# Search among films that contain oxygen for a target electron affinity

The search covers 13 films that contain oxygen. Electron affinity is calculated successively with PBEsol in the unnamed plane-wave code until a value within 0.100 eV of 4.539 eV is found.

Table: band gap per candidate, from earlier calculations.

| candidate | crystal structure | film | band gap (eV) |
|---|---|---|---|
| GaBiO3(001) | Pcca | 14.9 Å | 1.893 |
| SiGeN2O(100) | P2_1 | 9.6 Å | 2.894 |
| BaScIO2(100) | Cmcm | 12.1 Å | 1.693 |
| Lu4S5O(100) | C2 | 19.6 Å | 2.353 |
| MgTiO3(11-20) | R3c | 7.6 Å | 3.071 |
| LaZnPO(100) | P4/nmm | 10.0 Å | 0.892 |
| ZnMoO4(110) | P2/c | 10.8 Å | 2.305 |
| Sr2ScBiO6(11-20) | R-3 | 8.7 Å | 1.158 |
| MgZn3O4(010) | Cm | 6.5 Å | 1.802 |
| Ba3MoO6(010) | C2/m | 6.0 Å | 2.658 |
| WTeO6(10-10) | R-3 | 7.3 Å | 1.047 |
| ZrO2(100) | P4_2/nmc | 7.2 Å | 3.444 |
| HfSiO4(010) | Cmmm | 9.8 Å | 1.010 |

Among films that contain oxygen, a larger band gap has mostly gone with a smaller electron affinity in earlier results, and the search uses this.

The search starts with WTeO6(10-10), which gives 6.848 eV. The value is too high. Ba3MoO6(010), whose band gap is larger at 2.658 eV, is calculated next and gives 1.705 eV. Linear estimate from the last two results: band gap ≈ 1.770 eV. Nearest remaining candidate: MgZn3O4(010) (1.802 eV), result 4.097 eV. A straight line through the last two results puts the target at a band gap of about 1.644 eV. Of the candidates left, BaScIO2(100) comes nearest, at 1.693 eV, and it gives 4.386 eV. Since the value is below the target, Sr2ScBiO6(11-20) is chosen for its smaller band gap (1.158 eV). Result: 4.799 eV. The search ended without a match. Based on the results so far and the rule that guided the search, the wanted crystal should have a band gap between 1.158 eV and 1.693 eV. None of the untried candidates lies in that range. The closest result was that of BaScIO2(100), at 4.386 eV.